**Tuning the density of ScGeSbTe4 (I-4m2) by strain along [001] under uniaxial stress**

For ScGeSbTe4 (I-4m2), we look for the strain along [001] under uniaxial stress that gives a density of 5.634 g/cm³, accepting a deviation of 0.005 g/cm³. The runs are done with VASP at the PBE level. The runs can only be carried out at the following settings: -0.75, 0, +0.75 and +1.5 %.

We begin with 0 %, which yields 5.704 g/cm³. Known from physics: stretching a crystal usually lowers its density. With the current value too high, the search moves to +0.75 % and obtains 5.668 g/cm³. The last two runs, joined by a straight line, point to roughly +1.46 %. At +1.5 %, the nearest setting available, the result is 5.632 g/cm³. That is close enough to the target, and no further run is needed.